We search for the biaxial strain in the (001) plane at which the volume per atom of AlInAs2 (P-4m2) reaches 26.09 Å³ within 0.03 Å³, computing each run with MACE-MPA-0 in MACE. Runs are possible only at -1.2, 0, +1.2 and +2.4 %, and the search therefore stays within this set.

We start at 0 % and obtain 26.33 Å³.

The current value is too high. Since stretching a crystal usually gives it more volume, the search moves to −1.2 %, which gives 26.09 Å³.

The value falls within the tolerance. We stop the search.